## Search over pressure for a target c-axis phonon-limited electron mobility at 300 K of ZnO (wurtzite)

Task: find the pressure at which ZnO (wurtzite) has a c-axis phonon-limited electron mobility at 300 K of 250.30 cm²/(V s) (tolerance 3.00 cm²/(V s)). Calculations are run with PBEsol in Quantum ESPRESSO. The mobility also draws on other calculations: HSE06 bands from VASP, and GGA electron–phonon couplings from Quantum ESPRESSO. Calculations can be carried out at 0, 2, 4, 6 and 8 GPa and at no other settings.

The first run is made at 0 GPa. Result: 265.40 cm²/(V s). 4 GPa was chosen next, because the first run, made at one end of the range, had given a value that was too high and left settings on only one side. It gave 235.86 cm²/(V s).

By a straight line through the two latest results, the target lies at about 2.0 GPa. The run at 2 GPa, nearest to it, gives 248.27 cm²/(V s). The result lies within the tolerance of the target, so the search was ended after three runs.

The runs are summarised in the following table, in order of execution.

```
pressure (GPa)  c-axis phonon-limited electron mobility at 300 K (cm²/(V s))
0                                                                     265.40
4                                                                     235.86
2                                                                     248.27
```